**Finding the share of Si replaced by Ge that gives SiO2 (P1) a chosen formation energy**

At which share of Si replaced by Ge does the formation energy of SiO2 (P1) come to -2.689 eV/atom, within 0.060 eV/atom? This is answered with PBEsol in the unnamed plane-wave code. Runs are available only at 0, 25, 50, 75 and 100 %.

The first setting is 75 %. It gives -1.907 eV/atom. This is too high. One run does not show which way to go. So a second run is made at 100 %. It gives -1.620 eV/atom. A straight line through the last two runs reaches the target at about 7 %. The nearest setting available is 0 %. It gives -2.819 eV/atom. The target lies between the results at 0 % and 75 %. So the next run is at 50 %, between the two. It gives -2.209 eV/atom. The runs at 0 % and 50 % lie on either side of the target. The next one is at 25 %, between them. The result is -2.514 eV/atom. The best available setting is 0 %, with -2.819 eV/atom. It is not within the tolerance of the target, -2.689 eV/atom. The target falls between the results of the neighbouring settings 0 % and 25 %. Interpolating linearly between them gives about 11 %.

Every run described so far appears in the table below, in the order in which it was done.

```
share replaced (%)  formation energy (eV/atom)
75                                      -1.907
100                                     -1.620
0                                       -2.819
50                                      -2.209
25                                      -2.514
```